**A search for minimum direct gap among crystals of three elements**

This search uses PBEsol in GPAW 26.7.0 to calculate the minimum direct gap of 14 crystals of three elements, one at a time, until one comes to 2.324 eV within 0.200 eV. The geometries come from an earlier relaxation with PBE.

The mean atomic mass of each candidate is already known and is listed below.

| candidate | structure | mean atomic mass (u) |
|---|---|---|
| TaNbO5 | Cm | 50.6 |
| BaBeS4 | P2_1/c | 45.8 |
| HgAl2Se4 | spinel | 81.5 |
| TlBiTe2 | R-3m | 167.1 |
| SnSiO4 | P-42_1m | 35.1 |
| Mg5ZnSe6 | Cmmm | 55.1 |
| AlB5N6 | P3m1 | 13.8 |
| YNbO4 | P2/c | 41.0 |
| Si3GeO8 | P2/m | 23.7 |
| MgSiO3 | R-3 | 20.1 |
| CaSnO3 | cubic perovskite | 41.4 |
| Hf5SiN8 | I-4 | 73.8 |
| Ge2SnTe3 | C2/m | 107.8 |
| MgZn3S4 | P3m1 | 43.6 |

The choice is guided by a trend seen earlier for crystals of three elements: those with a higher mean atomic mass tend to have a smaller minimum direct gap. The first candidate is AlB5N6, with a minimum direct gap of 4.525 eV. That is too high, so a crystal with a higher mean atomic mass is next: Hf5SiN8, whose mean atomic mass is 73.8 u. It gives 1.773 eV. A linear estimate from the last two results points to a mean atomic mass of about 61.8 u. The closest remaining candidate is Mg5ZnSe6 (55.1 u), which gives 0.717 eV. Contrary to the rule of thumb, Mg5ZnSe6 moved the result away from the target. Other factors besides mean atomic mass are at work, so the search continues. Since the value falls short, we turn to MgSiO3, with a lower mean atomic mass of 20.1 u. The result is 5.867 eV. The last two results, taken on a straight line, suggest a mean atomic mass of roughly 44.2 u. Nearest to that among the rest is MgZn3S4 (43.6 u), giving 2.038 eV. By a straight line through the two latest points, the target corresponds to a mean atomic mass of about 41.8 u. We pick CaSnO3, at 41.4 u, and get 2.273 eV. This crystal meets the target, so the search is done.